## A crystal with a target formation energy from a set of crystals that contain fluorine

We screen 13 crystals that contain fluorine for a formation energy of −0.835 eV/atom, within 0.100 eV/atom, calculating one candidate after another with rev-vdW-DF2 in Quantum ESPRESSO. The mean nearest-neighbour distance of each candidate is known from earlier calculations:

| candidate | structure | mean nearest-neighbour distance (Å) |
|---|---|---|
| SnPbSbF | Amm2 | 2.871 |
| NbGaF8 | Cmmm | 1.861 |
| MgSiF6 | P4/mmm | 1.754 |
| BaPbF4 | P4/nmm | 2.397 |
| SnF2 | P2_12_12_1 | 2.139 |
| BePbF4 | Pnma | 1.691 |
| SnPbPF | Amm2 | 2.638 |
| Sn2AsF | Pmn2_1 | 2.510 |
| GeF2 | P2_12_12_1 | 1.906 |
| Ta2I2F11 | C2 | 2.010 |
| AuBiF4 | Cmmm | 2.298 |
| HgF | zinc blende | 2.428 |
| NbAlF8 | Amm2 | 1.777 |

Among crystals that contain fluorine, a larger mean nearest-neighbour distance has mostly gone with a higher formation energy in earlier results. The search uses this as a guide. AuBiF4 comes first and gives −1.578 eV/atom. Since the value falls short of the target, Sn2AsF follows, with a larger mean nearest-neighbour distance (2.510 Å) and a result of −0.821 eV/atom. This is within tolerance of the target, −0.835 eV/atom, so this crystal is the one sought. The search took two runs.